This entry searches 12 crystals that contain sodium for a band gap of 0.827 eV, within 0.050 eV. Each candidate is calculated in turn with PBEsol in the unnamed plane-wave code.

The volumes per atom of the candidates come from earlier calculations. They are as follows.

| candidate | structure | volume per atom (Å³) |
|---|---|---|
| Na2GaCoO4 | C2/m | 9.8 |
| NaLiS2 | P6_3/mmc | 18.7 |
| Na4PdPt | R-3m | 25.7 |
| NaLaZrHfO6 | Cm | 13.2 |
| NaAgTe | P4/nmm | 24.8 |
| Na2LiRh3O6 | C2/m | 10.3 |
| Na2Li | I4/mcm | 31.7 |
| Na9Pb4 | Cmcm | 29.1 |
| Na2OsBr6 | Fm-3m | 28.1 |
| Na2Ag8Te3Se3 | Pmm2 | 23.3 |
| KNaCr2F8 | Immm | 14.4 |
| Na2In3AgS6 | C2/m | 20.1 |

Earlier results for crystals that contain sodium show that a larger volume per atom mostly goes with a smaller band gap. This guides the choice of candidates.

Na2OsBr6 is calculated first. It gives 0.000 eV.

Too low. Na2Ag8Te3Se3 is chosen next for its smaller volume per atom of 23.3 Å³. The result is 0.000 eV.

The result is below the target. The next candidate should have a smaller volume per atom. Na2In3AgS6, at 20.1 Å³, gives 0.798 eV.

The crystal meets the target. No further candidates are needed.